### A crystal with a chosen Debye temperature among crystals of space group P4mm

We search 12 crystals of space group P4mm for a Debye temperature of 476 K, within 20 K, calculating one candidate at a time with MACE-MPA-0 in MACE 0.3.16. The table lists the mean nearest-neighbour distance of every candidate, taken from earlier calculations.

```
candidate,mean nearest-neighbour distance (Å)
ZrHfTi2N4,2.120
Th2AsIO2,2.628
TiNbCN,2.131
WSiGe,2.624
K2Ca2SbAs,3.164
ZrTi2NbN4,2.112
TiPdPt2,2.730
Ni3Ag3Sn2,2.691
TiAlNiRh,2.581
Ta3V3N4,2.078
SrZrRu2Si2,2.616
Ti2Al3Co,2.625
```

Earlier results for crystals of space group P4mm show that those with a larger mean nearest-neighbour distance mostly have a lower Debye temperature. This guides the choice among the candidates.

For Th2AsIO2, calculated first, the result is 279 K. The result is below the target. We turn to TiNbCN, whose mean nearest-neighbour distance is smaller at 2.131 Å, and obtain 729 K. This is too high, so a crystal with a larger mean nearest-neighbour distance is next: WSiGe, with 2.624 Å. It gives 511 K. The result is above the target. We turn to Ti2Al3Co, whose mean nearest-neighbour distance is larger at 2.625 Å, and obtain 473 K. With a value this close to the target of 476 K, this crystal is the answer, found after four runs.